At which pressure does Cr2FeRuN (P4/mmm) attain a lattice parameter c of 3.6636 Å, to within 0.0008 Å? This was determined from PBEsol calculations performed with VASP. Calculations are available only at the following settings: 0, 1.5, 3 and 4.5 GPa.

The search started at 0 GPa with a result of 3.6689 Å. It is known that pressure usually shortens the lattice parameters. As the value so far was too high, the search moved to 1.5 GPa, where the result was 3.6633 Å. The result is within the tolerance, so no further runs were required.